Finding the strain along [001] under uniaxial stress that gives Y6ScInN8 (C2/m) the wanted uniaxial stress

Problem: at which strain along [001] under uniaxial stress does the uniaxial stress of Y6ScInN8 (C2/m) reach 6.3 GPa, to within 0.6 GPa? We answer this with PET-MAD-S 1.6 calculations in UPET 0.3.1. Keep in mind that calculations are available only at -2.4, -1.2, +1.2 and +2.4 %, so the answer has to be one of these settings.

At -2.4 %, the first calculation yields -6.6 GPa. So far the result is too low. Recall that more stretching needs more tensile stress. Following that, we try +1.2 % next and obtain 3.1 GPa.

From the last two runs, a linear estimate gives roughly +2.4 %. The closest available choice is +2.4 %, where we find 6.1 GPa. The target is met within the tolerance, and the search is complete.

For reference, here are all the runs in the order they were carried out.

<table>
<tr><th>strain (%)</th><th>uniaxial stress (GPa)</th></tr>
<tr><td>-2.4</td><td>-6.6</td></tr>
<tr><td>1.2</td><td>3.1</td></tr>
<tr><td>2.4</td><td>6.1</td></tr>
</table>